The question addressed here is at which biaxial strain in the (11-20) plane the in-plane stress of ZnTe (wurtzite) comes to 1.25 GPa within 0.30 GPa. Calculations with PBEsol in VASP provide the answer. Calculations are available only at the settings -3, -1.5, +1.5 and +3 %.

Starting at −3 %, the calculation returns −2.76 GPa.

Physical reasoning fixes the next step. The present value is too low, and more stretching needs more tensile stress, so the search continues with −1.5 %, giving −1.43 GPa.

By a linear estimate through the last two points, the target lies at about +1.5 %. The next run therefore uses +1.5 % and gives 1.41 GPa.

The result therefore matches the target of 1.25 GPa within the tolerance, and no further runs are needed.